Finding, among films that contain vanadium, a crystal that meets a required density of states near the Fermi level

Among 13 films that contain vanadium, we look for one whose density of states near the Fermi level comes to 0.43 states/eV per atom within 0.04 states/eV per atom, calculating the density of states near the Fermi level with PBEsol in the unnamed code for one candidate after another.

For each of the candidates, the mean nearest-neighbour distance has been determined in previous calculations. The values are as follows.

| candidate | crystal structure | film | mean nearest-neighbour distance (Å) |
|---|---|---|---|
| VCoSi(010) | Pnma | 5.3 Å | 2.269 |
| VReSi4(100) | – | 8 Å, Si at the surface | 2.503 |
| V8N(100) | P4_2/mnm | 4.3 Å | 2.140 |
| VGaC2(11-20) | P3m1 | 6.7 Å | 1.863 |
| Ta6V7(10-11) | R-3m | 8.5 Å | 2.556 |
| HfVB2(110) | Pmn2_1 | 8.2 Å | 2.019 |
| VW3(010) | Cmmm | 6.7 Å | 2.635 |
| VAlCo2(110) | Heusler | 4.0 Å | 2.299 |
| VNiPt(110) | Pmmm | 4.3 Å | 2.418 |
| VMoN2(11-20) | P-6m2 | 4.2 Å | 1.989 |
| VO2(100) | – | 9 Å, O at the surface | 1.825 |
| Hf2V2CN3(010) | C2/m | 7.7 Å | 2.005 |
| V8Au(110) | I4/mmm | 12.5 Å | 2.530 |

Previous calculations on films that contain vanadium indicate that the density of states near the Fermi level is mostly higher where the mean nearest-neighbour distance is larger. This relation, limited to films that contain vanadium, is used to choose the next candidate. Taking VMoN2(11-20) as the first candidate, we obtain a density of states near the Fermi level of 0.61 states/eV per atom. Being too high, this points towards a smaller mean nearest-neighbour distance. The candidate VGaC2(11-20), with a mean nearest-neighbour distance of 1.863 Å, gives 0.49 states/eV per atom. The value is above the target, and the next candidate is therefore VO2(100), whose mean nearest-neighbour distance of 1.825 Å is smaller. Its result is 0.42 states/eV per atom. That agrees with 0.43 states/eV per atom within the tolerance, so this crystal is the one we were looking for.